For Cd2Hg2SeS3 (P3m1), which biaxial strain in the (11-20) plane gives a mean nearest-neighbour distance of 2.596 Å within 0.001 Å? Calculations with SevenNet-0 in SevenNet decide. Restriction: the setting is limited to -1.5, -1, -0.5 and 0 %.

First run, at 0 %: 2.601 Å.

It is known that stretching a crystal usually moves its atoms apart. With the value too high, the search moves to -1 %, which gives 2.592 Å.

A straight line through the last two runs reaches the target at about -0.56 %. The nearest available setting is -0.5 %, which gives 2.596 Å.

The target is 2.596 Å, and this result is within the tolerance. Total: three runs.